We look for the biaxial strain in the (001) plane that gives ZnGeP2 (I-42d) a volume per atom of 19.85 Å³, within 0.02 Å³. Each run is a PBEsol calculation in SIESTA 5.4.2. Only the settings -1.5, -1, -0.5 and 0 % can be used for the runs.

First we calculate at 0 %. This gives 20.17 Å³. The current value is too high. Because stretching a crystal usually gives it more volume, the next setting is -0.5 %. This run gives 20.07 Å³. We draw a straight line through the last two results. It meets the target at about -1.60 %. We run at -1.5 %, the closest setting we have, and get 19.84 Å³. That meets the target of 19.85 Å³. No more runs are needed.

The table below lists all runs in the order in which they were made.

| strain (%) | volume per atom (Å³) |
|---|---|
| 0 | 20.17 |
| -0.5 | 20.07 |
| -1.5 | 19.84 |